This entry tracks a search for the pressure that brings the minimum optical phonon frequency of K3ICl2 (P-6m2) to 70.6 cm⁻¹, within 1.0 cm⁻¹, using LDA calculations in VASP 6.6.1. Calculations are available only at the following settings: 0, 2, 4, 6 and 8 GPa.

A first calculation at 0 GPa yields 56.4 cm⁻¹. The first run sat at one end of the available settings and its value came out too low. That leaves only the settings on one side, so the next run uses 4 GPa, which gives 73.4 cm⁻¹. The results at 0 GPa and 4 GPa fall on either side of the target. A run at 2 GPa, in between, gives 66.6 cm⁻¹. The search ends without a match. Settings 2 GPa and 4 GPa sit next to each other and bracket the target of 70.6 cm⁻¹, yet both miss it by more than the tolerance. Of the two, 4 GPa comes closest at 73.4 cm⁻¹, and linear interpolation puts the target at roughly 3.2 GPa.